# Searching crystals of space group P4/mmm for a target volume per atom

Below, 13 crystals of space group P4/mmm are examined one at a time until one has a volume per atom within 0.60 Å³ of 21.83 Å³. Each volume per atom is calculated with PBEsol in SIESTA. The following table lists the known mean atomic mass of each candidate.

```
candidate  mean atomic mass (u)
Sr2MnAlO6                  35.3
ZnCo2Ni                    60.5
Sn2SeS                     87.1
Ca2TaAlO6                  38.4
Ge2TeSe                    88.0
Cd2TeSe                   107.8
ZnPbS2                     84.2
Ca2ZrHfO6                  44.6
LiAgF2                     38.2
Ba2TiSnO6                  53.7
Mg5HgO6                    34.8
Al5CuWMo                   59.8
TaCo2Rh                   100.4
```

Among crystals of space group P4/mmm, a higher mean atomic mass has mostly gone with a larger volume per atom in earlier results. We use this to pick the next candidate.

The search begins with Ca2TaAlO6, and the result is 11.56 Å³. Since the value falls short of the target, ZnPbS2 was taken next because of its higher mean atomic mass of 84.2 u. The result is 21.55 Å³. This crystal is the one the search was for. It took two runs to find it.